For Ti5Se4 (I4/m), we seek the share of Se replaced by S giving a formation energy of -1.40 eV/atom, with a tolerance of 0.01 eV/atom, from PBEsol calculations carried out in VASP. Calculations are available only at 0, 25, 50, 75 and 100 %.

The calculation at 50 %, the starting point, gives -1.28 eV/atom. This is above the target, and a single run does not show which way to move, so a second run is made at 25 %. It gives -1.21 eV/atom. A straight line through the two most recent points meets the target near 93 %. The run at 100 %, the nearest possible setting, yields -1.40 eV/atom. This meets the target: at 100 %, the value is -1.40 eV/atom.